**Matching a wanted Young's modulus across crystals with the rock-salt structure**

Which of 9 crystals with the rock-salt structure has a Young's modulus of 98.73 GPa, within 3.00 GPa? The Young's modulus is calculated with optB88-vdW in SIESTA 5.4.2, one candidate at a time. From earlier calculations, the candidates have the following mean nearest-neighbour distances:

```
candidate	mean nearest-neighbour distance (Å)
NaBr	2.989
ScBi	3.008
ScP	2.655
LaS	2.953
CdS	2.754
ScSb	2.941
YS	2.766
HfN	2.273
ScS	2.611
```

Among crystals with the rock-salt structure, a larger mean nearest-neighbour distance mostly goes with a lower Young's modulus, as earlier results show. The search uses this to pick candidates.

We start with ScBi and obtain 86.68 GPa.

This is too low, so the next candidate has a smaller mean nearest-neighbour distance: NaBr, at 2.989 Å. It gives 32.82 GPa.

Against the rule of thumb, NaBr moved the value away from the target. The mean nearest-neighbour distance alone does not decide the outcome. As the value was too low, YS was taken next because of its smaller mean nearest-neighbour distance of 2.766 Å. A value of 118.62 GPa was obtained.

The result is too high. With a larger mean nearest-neighbour distance of 2.941 Å, ScSb is next and gives 98.22 GPa.

This crystal is the one sought, and the search ends.